# Search for a chosen shear modulus among crystals that contain aluminium

Calculations with PET-OMat-S in UPET 0.3.1 search 8 crystals that contain aluminium for a shear modulus of 82.4 GPa, within 4.0 GPa. One candidate is calculated at a time. Earlier calculations provide the formation energy of all candidates. They are collected in the table below.

| candidate | formation energy (eV/atom) |
|---|---|
| Sc3Al2InN6 (Cm) | -1.23 |
| TiTaAl3Ni3 (R3m) | -0.41 |
| Sc2Al3InN6 (Cm) | -1.12 |
| Al3Rh (P-6m2) | -0.37 |
| Al2PdGe2 (P-3m1) | -0.14 |
| Al4Ni3Pt (R3) | -0.74 |
| Al2CoNi (P4/mmm) | -0.62 |
| Al3InSb3As (Cm) | -0.18 |

In crystals that contain aluminium, the formation energy and the shear modulus mostly move in opposite directions, as earlier results show. Those with a higher formation energy thus tend to have a lower shear modulus. This guided the search.

First, Sc2Al3InN6 is tried. It gives a shear modulus of 119.1 GPa.

The result is too high. The next crystal, Al4Ni3Pt, has a higher formation energy of -0.74 eV/atom. It yields 80.8 GPa.

This crystal is therefore the one sought.